The aim here is to find the strain along [010] under uniaxial stress for which TaW (Cmmm) has a Fermi velocity of 6.400 ×10⁵ m/s, within 0.020 ×10⁵ m/s, using PBEsol calculations in Quantum ESPRESSO 7.5. All structures used here were relaxed beforehand with PBE. Runs are limited to 0, +1, +2 and +3 %, and no intermediate settings are available.

The initial calculation at 0 % yields 6.286 ×10⁵ m/s. At the extreme setting used first, the value was too low. Settings on one side are therefore the only ones left, and +2 % was tried next. It gave 6.511 ×10⁵ m/s. From the last two runs, a linear estimate puts the target at roughly +1.0 %. The run at +1 %, the nearest available setting, gives 6.386 ×10⁵ m/s. The deviation from the target is now within the tolerance. In all, three runs were made.